Screening crystals of space group I4/mmm by transverse speed of sound

The goal is a transverse speed of sound of 3.723 km/s, within 0.080 km/s. There are 12 crystals of space group I4/mmm to choose from, and each is calculated with PET-OMAD-S in UPET only when needed.

Before starting, look at the volume per atom of the candidates, which earlier calculations provide:

| candidate | volume per atom (Å³) |
|---|---|
| SnPb2SeS2 | 25.873 |
| Ta8Au | 17.547 |
| Hf2Au | 19.844 |
| Hf3Pt4 | 17.609 |
| ScZn2 | 16.455 |
| ZrCd3 | 20.441 |
| V2Al | 13.856 |
| ZrHf2C3 | 12.410 |
| Zr2TaC3 | 12.023 |
| Bi2TeO2 | 19.837 |
| Ca4CCl4 | 21.064 |
| Al2Cu | 14.129 |

The choice is guided by earlier results for crystals of space group I4/mmm, where a lower transverse speed of sound is mostly found together with a larger volume per atom.

The first candidate is ScZn2, with a transverse speed of sound of 2.709 km/s.

With the value below the target, Zr2TaC3 is chosen for its smaller volume per atom of 12.023 Å³. It yields 4.163 km/s.

Drawing a straight line through the last two results gives a volume per atom of about 13.364 Å³. The closest remaining candidate is V2Al, at 13.856 Å³, which gives 3.443 km/s.

From a linear estimate based on the last two results, the target lies near a volume per atom of 13.143 Å³. We take ZrHf2C3 (12.410 Å³) and get 3.736 km/s.

That is within the tolerance, so this crystal is the answer, found after four runs.